Using HSE06 in the unnamed code, we calculate the minimum direct gap of 16 crystals that contain selenium in sequence until one reaches 2.06 eV within 0.09 eV. The crystal structures were relaxed beforehand with r2SCAN.

Each candidate's mean atomic mass, known in advance, is given in the table.

\begin{tabular}{lr}
\hline
candidate & mean atomic mass (u) \\
\hline
Zn2CdSe3 (Imm2) & 80 \\
Lu2Se3 (Immm) & 117 \\
Sc2GeTe3Se (Imm2) & 89 \\
Pb3Se2S (C2/m) & 135 \\
Pb4Te2SeS (P4/mmm) & 149 \\
Cd3HgSe4 (P3m1) & 107 \\
Mg4TeSe3 (Pm-3m) & 58 \\
ZnCd4Te3Se2 (R3m) & 106 \\
ZnCd5Se6 (P3m1) & 92 \\
Y2CuPSe2 (I-4m2) & 72 \\
Cd5Te2SeS2 (R3m) & 96 \\
InCuSe2 (I-42d) & 84 \\
Cd2Hg2Te3Se (P3m1) & 136 \\
AlGaSe5 (I-4) & 70 \\
ZnGaAgSe3 (Cm) & 80 \\
LaYSe3 (Pnma) & 93 \\
\hline
\end{tabular}

The choice of the next candidate follows a trend seen in earlier results for crystals that contain selenium: a higher mean atomic mass mostly accompanies a smaller minimum direct gap.

The first candidate is Cd5Te2SeS2, with a minimum direct gap of 0.86 eV.

Since the value lies below the target, we choose Mg4TeSe3, a crystal with a lower mean atomic mass (58 u). It returns 2.00 eV.

This crystal meets the target of 2.06 eV within the tolerance, so the search stops here.